Screening crystals of four elements for a target band gap

Which of 8 crystals of four elements has a band gap of 2.091 eV, to within 0.080 eV? To answer this, candidates are calculated one after another with r2SCAN+rVV10+SOC in the unnamed code. The crystal structures used in these calculations had previously been relaxed with rVV10. The following table gives the known mean atomic mass for every candidate.

| candidate | structure | mean atomic mass (u) |
|---|---|---|
| Sn4NClF4 | Cm | 60.03 |
| GeSnTeSe | R3m | 99.48 |
| SnPbTeSe2 | R3m | 122.29 |
| HfSiSnC | P3m1 | 84.32 |
| HgSnTeSe | R3m | 131.47 |
| Pb4NClF4 | Cm | 95.42 |
| Ge4NClF4 | Cm | 41.60 |
| NbWTe2S2 | P3m1 | 99.34 |

Among crystals of four elements, a higher mean atomic mass has in earlier results mostly gone with a smaller band gap, and the selection is guided accordingly.

HgSnTeSe is calculated first. Its band gap is 0.000 eV.

Since the result is too low, the search moves to a lower mean atomic mass. The candidate HfSiSnC, whose mean atomic mass is 84.32 u, gives 0.000 eV.

As the result falls short of the target, the next candidate should have a lower mean atomic mass. Ge4NClF4, at 41.60 u, is chosen and yields 2.919 eV.

The last two results, joined by a straight line, point to a mean atomic mass of about 53.72 u. Calculation for the nearest remaining candidate, Sn4NClF4 with 60.03 u, returns 2.097 eV.

The search among the crystals is therefore complete, with this crystal meeting the target of 2.091 eV.